The goal here is to find, among 15 crystals that contain indium, a crystal with an estimated Vickers hardness of 4.35 GPa, within 0.07 GPa. Each candidate is calculated separately with PET-OMAD-S in UPET. From earlier calculations, the candidates have the following values of formation energy.

```
candidate           formation energy (eV/atom)
In4SbAs3 (P-43m)                         -0.15
Al2In2SbP3 (Amm2)                        -0.25
Al5InSb5As (Cm)                          -0.14
In4Sb2AsP (Cm)                           -0.12
AlInSbP (Cm)                             -0.17
AlGa2In3As6 (C222)                       -0.26
Ga3InAs4 (P-4m2)                         -0.27
AlIn3Sb3As (Amm2)                        -0.09
AlIn3As4 (P-43m)                         -0.25
Al2In2SbAs3 (Amm2)                       -0.23
Ga2InSb3 (P3m1)                          -0.09
Al2InAs2N (I-4m2)                        -0.35
AlGa2In3Sb6 (C2)                         -0.09
In4B2Sb3P3 (P3m1)                         0.12
Al7InSb2As2P4 (Cm)                       -0.34
```

Among crystals that contain indium, earlier results suggest that the estimated Vickers hardness is mostly lower when the formation energy is higher. The search makes use of this trend. The search starts with Al2InAs2N, which gives 5.21 GPa. The value lies above the target. We therefore choose a crystal with a higher formation energy, namely AlInSbP (-0.17 eV/atom), which gives 3.69 GPa. The value lies below the target. We therefore choose a crystal with a lower formation energy, namely Ga3InAs4 (-0.27 eV/atom), which gives 4.80 GPa. The linear estimate from the last two results is a formation energy of about -0.23 eV/atom. The closest remaining candidate is Al2In2SbAs3, with -0.23 eV/atom, and it yields 4.07 GPa. Since the result is below the target, we look for a lower formation energy. AlGa2In3As6, at -0.26 eV/atom, gives 4.39 GPa. This crystal is the one we were looking for, so the search ends after five runs.